To find the biaxial strain in the (0001) plane at which the volume per atom of NiPtTe2 (R3m) is 21.1 Å³, within 0.1 Å³, I ran a series of calculations with PBE+D3(BJ) in VASP. I should add that I can only run the calculations at 0, +0.75, +1.5 and +2.25 % and at nothing in between.

The first setting was +0.75 %, with a result of 20.8 Å³.

Since the value was too low and stretching a crystal usually gives it more volume, the sensible next step was +2.25 %. It gave 21.1 Å³. Since this lies within the tolerance, the search was complete after two runs.